A search was made for the biaxial strain in the (001) plane that brought the density of Si5GeN8 (Pm) to 3.530 g/cm³, within 0.010 g/cm³, using calculations with r2SCAN in VASP. Only the settings -3, -1.5, 0, +1.5 and +3 % were accessible to the calculations.

At -3 %, the initial calculation yielded 3.749 g/cm³. The current value was too high, and because stretching a crystal usually lowers its density, the search turned to the side this implied. At -1.5 % the result was 3.674 g/cm³. Drawing a straight line through the two most recent results gave an estimate of about +1.4 %. At +1.5 %, the nearest setting available, the value was 3.536 g/cm³. The value was within the tolerance, so the search concluded after three runs.